A numerical search through crystals of space group I-4 for a wanted minimum direct gap

I want to find, among 12 crystals of space group I-4, one with a minimum direct gap of 1.22 eV, within 0.10 eV. I compute the candidates one after another with AM05 in SIESTA.

The mean atomic mass is already known for each candidate:

```
candidate    mean atomic mass (u)
Cu2ZnSnS4                      55
ZrHfTiSiSe8                    81
LaLuNb2O8                      52
MgIn2Te4                      109
In2CdTe4                      122
NaAl2AgTe4                     87
Sc2AlGaN4                      30
Ga2CdS4                        54
BBiO4                          47
Na2AlGaS4                      34
ZrHfTiSiO8                     39
ZrHfTiSiS8                     50
```

Earlier results for crystals of space group I-4 show that those with a higher mean atomic mass mostly have a smaller minimum direct gap. I use this to guide the choice of the next candidate.

I begin with ZrHfTiSiS8 and obtain a minimum direct gap of 0.53 eV. With the result below the target, I go to a lower mean atomic mass and calculate Na2AlGaS4 (34 u). It gives 3.17 eV. From a straight line through the previous two points, I expect the target at a mean atomic mass of roughly 46 u. I calculate BBiO4 (47 u), the nearest one left, and obtain 1.14 eV. The result is close enough to 1.22 eV, so this crystal is my answer.